## Searching among crystals that contain aluminium for a wanted mean nearest-neighbour distance

There are 12 crystals that contain aluminium to choose from. The target is a mean nearest-neighbour distance of 1.45 Å, with a tolerance of 0.03 Å. The candidates are calculated one after another with MACE-MPA-0+D3(BJ) in MACE. The mean atomic mass does not need to be calculated. The table lists it for every candidate.

```
candidate        structure  mean atomic mass (u)
LiAlSi        half-Heusler                 20.67
AlAgTe2              I-42d                 97.51
Al2InAs3              C222                 65.59
Al6SbAs3P2              Cm                 47.53
Al5Ga3In2N10            Pm                 35.69
AlGaIn2Sb4            Fmm2                101.67
Al5GaIn2O12             P1                 31.31
AlNO4               P3_121                 17.50
YSc2Al2InN6             C2                 35.97
Al2GaIn9Se12          P31m                 87.70
YAl3O6                 R-3                 26.58
ZrAl2PbO6           P4/mmm                 44.84
```

Among crystals that contain aluminium, a higher mean atomic mass mostly goes with a larger mean nearest-neighbour distance. This is known from earlier results. It helps us choose the next candidate.

For the first run, I chose AlGaIn2Sb4. Its calculated mean nearest-neighbour distance is 2.69 Å.

This result is too high. So the next candidate should have a lower mean atomic mass. I chose AlNO4, with a mean atomic mass of 17.50 u. It gives 1.45 Å.

The result lies within the tolerance. This crystal is the answer, found after two runs.